Screening crystals of space group Cmmm for a target bulk modulus

Our goal is a crystal with a bulk modulus of 183.97 GPa, within 6.00 GPa, among 10 crystals of space group Cmmm. With PET-OMAD-S in UPET 0.3.1, we calculate one candidate at a time until we find one. From earlier calculations we know the volume per atom of each candidate, and these values are collected in the table that follows.

<table>
<tr><th>candidate</th><th>volume per atom (Å³)</th></tr>
<tr><td>TiAl8CuRh2</td><td>17.178</td></tr>
<tr><td>Al3PtRh2</td><td>13.509</td></tr>
<tr><td>BaSrAl8</td><td>22.348</td></tr>
<tr><td>Li4BrCl3</td><td>17.183</td></tr>
<tr><td>Y2Sc4AlGaN8</td><td>11.525</td></tr>
<tr><td>ZrTiN</td><td>13.819</td></tr>
<tr><td>Ga2Tl2Te3Se</td><td>28.513</td></tr>
<tr><td>Zr3Cu2Rh</td><td>16.891</td></tr>
<tr><td>TaMo3C4</td><td>10.369</td></tr>
<tr><td>VWSi4</td><td>12.984</td></tr>
</table>

For crystals of space group Cmmm, earlier results suggest that a larger volume per atom mostly goes with a lower bulk modulus. This trend helps us decide which candidate to try next.

The calculation for VWSi4, our first candidate, yields 195.91 GPa.

Because the value is above the target, we look for a larger volume per atom and take Al3PtRh2 (13.509 Å³). Its result is 191.61 GPa.

Since we are above the target, the next candidate should have a larger volume per atom. We choose ZrTiN, whose volume per atom is 13.819 Å³, and get 183.37 GPa.

That makes this crystal the one sought, and no further candidates need to be checked.